The question here is at which biaxial strain in the (001) plane the density of CsPbCl3 (cubic perovskite) reaches 4.19 g/cm³, within 0.01 g/cm³, and we answer it with SCAN calculations in VASP 6.6.1. We're limited here, because the only settings available for a run are -3, -2, -1 and 0 %.

We start at 0 %, which gives 4.12 g/cm³.

The value so far is too low, and since stretching a crystal usually lowers its density, the next setting to try is -2 %, which gives 4.27 g/cm³.

A straight line through the last two runs reaches the target at about -0.9 %. The nearest setting we can use is -1 %, and it gives 4.19 g/cm³.

This lands close enough to 4.19 g/cm³, so we are done after three runs.